Which of these 11 films that contain tantalum has an ionisation energy of 6.0 eV, within 0.2 eV? We find out by calculating one candidate after another with PBEsol in GPAW.

Earlier calculations give the mean nearest-neighbour distance for each candidate, as follows.

| candidate | crystal structure | film | mean nearest-neighbour distance (Å) |
|---|---|---|---|
| TaWN2(11-20) | P3m1 | 6.1 Å | 1.9657 |
| YTaO4(010) | P2/c | 10.8 Å | 1.9581 |
| ScTaO4(100) | I-4m2 | 3.9 Å | 1.9318 |
| Ta2O5(010) | Cmmm | 6.5 Å | 1.9271 |
| TaBiTe4(100) | Pmn2_1 | 5.8 Å | 2.7375 |
| MgTa2O6(001) | P4_2/mnm | 4.6 Å | 1.8703 |
| Hf3Ta2O10(001) | – | 8 Å, Ta at the surface | 1.9521 |
| TaPO5(100) | P4/nmm | 9.7 Å | 1.6320 |
| TaAgO3(11-20) | R-3c | 8.2 Å | 2.0010 |
| TaNO(010) | P2_1/c | 7.5 Å | 1.9655 |
| TaAlO4(010) | C2/c | 10.0 Å | 1.8465 |

The choice is guided by earlier results for films that contain tantalum, in which a larger mean nearest-neighbour distance mostly meant a lower ionisation energy. Starting with YTaO4(010), we get an ionisation energy of 7.6 eV. Above target. Next is TaAgO3(11-20), with a larger mean nearest-neighbour distance of 2.0010 Å. Result: 5.9 eV. That fits, so the search stops with this crystal after two runs.